### The minimum direct gap of SiGeN2O (P2_1) as a function of thickness of a film with (001) faces

Calculations with HSE06@PBE in GPAW serve to find the thickness of a film with (001) faces that brings the minimum direct gap of SiGeN2O (P2_1) to 4.52 eV, to within 0.01 eV. Before these calculations, the geometries were relaxed with PBEsol. Calculations are available only at 4.8, 9.6, 14.4 and 19.3 Å, so the answer must be chosen from these settings.

Starting at 9.6 Å gives 4.41 eV.

The result lies below the target, but one run cannot tell which way the setting should move. A run at 4.8 Å gives 4.20 eV.

After the step in the wrong direction, the search reverses and continues at 19.3 Å with a result of 4.52 eV.

This meets the target of 4.52 eV within the tolerance, and no further runs are needed.

The following table summarizes every run in the sequence in which it was carried out.

```
thickness (Å)	minimum direct gap (eV)
9.6	4.41
4.8	4.20
19.3	4.52
```